There are 14 crystals of three elements to choose from. The aim is an elastic constant C11 of 293.2 GPa, within 10.0 GPa. Candidates are calculated one after the other with SevenNet-l3i5 in SevenNet 0.13.0. The table below gives the volume per atom of each candidate, taken from earlier calculations.

| candidate | structure | volume per atom (Å³) |
|---|---|---|
| Pd2BC2 | I4/mmm | 11.0 |
| Hf6BiSb | P-6m2 | 22.2 |
| TiMoN | P3m1 | 12.0 |
| Al5Cu3Ru2 | P4/mmm | 13.4 |
| HfMoC | P3m1 | 14.3 |
| Si5GeSn2 | P3m1 | 24.5 |
| TaCrN2 | P-3m1 | 9.7 |
| AlNi2Se2 | I4/mmm | 17.0 |
| YGaPt2 | P6_3/mmc | 19.1 |
| CoCuPt2 | I-4m2 | 13.7 |
| Co3Ag3Sn2 | R3m | 15.9 |
| TaCo4Mo | F-43m | 12.4 |
| Ni3RuSi8 | P4/mmm | 13.8 |
| In2CO | P-6m2 | 15.8 |

For crystals of three elements, earlier results indicate that the volume per atom and the elastic constant C11 tend to move in opposite directions. This informs which candidate to try. A first calculation, for Ni3RuSi8, gives an elastic constant C11 of 206.7 GPa. Too low. We move to a smaller volume per atom and select Pd2BC2, with 11.0 Å³. There the value is 299.1 GPa. The result matches the target of 293.2 GPa. This crystal is the one sought.